Selecting one of the crystals that contain scandium by its electronic permittivity

A crystal with an electronic permittivity of 5.07, within 0.20, is sought among 11 crystals that contain scandium. One candidate at a time is calculated with r2SCAN in the unnamed code. Previous calculations give the minimum direct gap of all candidates. They are shown in the following table.

| candidate | minimum direct gap (eV) |
|---|---|
| ScAlBN3 (P3m1) | 3.16 |
| YScO3 (Cm) | 4.39 |
| ScAl2N3 (P3m1) | 3.34 |
| YScIn2N4 (R-3m) | 2.38 |
| ScInO3 (R3c) | 3.51 |
| LiScO2 (P6_3/mmc) | 4.34 |
| Sc2GaN3 (Cmc2_1) | 1.41 |
| Sc2TaNbO8 (P2) | 4.19 |
| ScAl2GaN4 (Pm) | 3.88 |
| Sc4InN5 (I4/m) | 1.84 |
| MgSc2HfO6 (R3) | 5.18 |

For crystals that contain scandium, earlier results link the minimum direct gap to the electronic permittivity. Those with a larger minimum direct gap mostly have a lower electronic permittivity. The search makes use of this trend.

The search starts with Sc2TaNbO8, which gives 4.82.

Since the value is too low, ScAl2GaN4 is taken next for its smaller minimum direct gap of 3.88 eV. The result is 5.11.

This crystal meets the target within the tolerance. The search is complete.